Among 13 films that contain aluminium, we look for one with an electron affinity of 3.47 eV within 0.10 eV. PBE+D3(BJ) calculations in CP2K handle one candidate after the other. We take the crystal structures from relaxations carried out with PBEsol.

Earlier calculations supply these values of the band gap for the candidates:

| candidate | crystal structure | film | band gap (eV) |
|---|---|---|---|
| Al2GaInN4(010) | Cm | 8.1 Å | 1.491 |
| AlGaB2N4(010) | Cm | 7.1 Å | 2.126 |
| AlBiO3(11-20) | R-3 | 5.0 Å | 2.650 |
| AlN(10-10) | wurtzite | 5.4 Å | 2.555 |
| AlBN2(11-20) | P3m1 | 8.6 Å | 2.680 |
| GaAlN2(010) | Pmc2_1 | 16.3 Å | 2.396 |
| Al4InP5(11-20) | R3m | 3.9 Å | 2.250 |
| Al3AsP2(100) | Imm2 | 5.9 Å | 0.312 |
| AlInTe3(0001) | R-3 | 19.5 Å | 0.189 |
| AlBPN(010) | Cm | 6.1 Å | 1.256 |
| Na3AlGeSe(010) | Ima2 | 13.8 Å | 0.470 |
| Al2GaInO6(10-10) | P-3m1 | 11.0 Å | 1.669 |
| AlGa4P5(100) | I-4m2 | 3.9 Å | 1.949 |

Among films that contain aluminium, a larger band gap mostly goes with a smaller electron affinity, according to earlier results. The search uses this to pick candidates.

For Al2GaInO6(10-10), the first candidate, the calculation yields 4.35 eV. Too high, so we choose AlN(10-10), whose band gap is larger at 2.555 eV. Its result is 3.20 eV. From a straight line through the last two points, the target lies at a band gap near 2.347 eV. The nearest remaining crystal, GaAlN2(010) at 2.396 eV, returns 3.44 eV. That matches the target of 3.47 eV within the tolerance, and the search ends after three runs.